Which of 8 films with (001) faces that contain oxygen has an ionisation energy of 6.598 eV, within 0.100 eV? Candidates are calculated one at a time with AM05 in SIESTA. The structures were relaxed beforehand with PBEsol.

The table lists the band gap for each candidate, taken from earlier calculations.

| candidate | crystal structure | film | band gap (eV) |
|---|---|---|---|
| TaNO(001) | P2_1/c | 5.1 Å | 1.907 |
| HfO2(001) | P2_1/c | 10.3 Å | 3.794 |
| GeSnO4(001) | P-42_1m | 6.1 Å | 1.250 |
| ZrGeSeO3(001) | – | 10 Å, Se at the surface | 0.299 |
| Zr2N2O(001) | – | 8 Å, O at the surface | 1.663 |
| ZrGeO4(001) | – | 10 Å, O at the surface | 3.738 |
| ZrGeSO3(001) | – | 10 Å, S at the surface | 1.065 |
| ZrTiO4(001) | C2/m | 12.9 Å | 2.995 |

The choice is guided by earlier results for films with (001) faces that contain oxygen: a larger band gap there mostly comes with a higher ionisation energy. The first candidate is ZrGeO4(001), with an ionisation energy of 7.255 eV. To lower the result, ZrTiO4(001) is tried, with a smaller band gap of 2.995 eV. It gives 7.945 eV. Against the rule of thumb, ZrTiO4(001) moved the result away from the target. Band gap alone does not decide, and the search goes on. Next, with a smaller band gap: Zr2N2O(001) (1.663 eV), giving 5.216 eV. Too low. A candidate with a larger band gap is next, TaNO(001) (1.907 eV), which gives 6.640 eV. The search stops here, since this crystal matches 6.598 eV.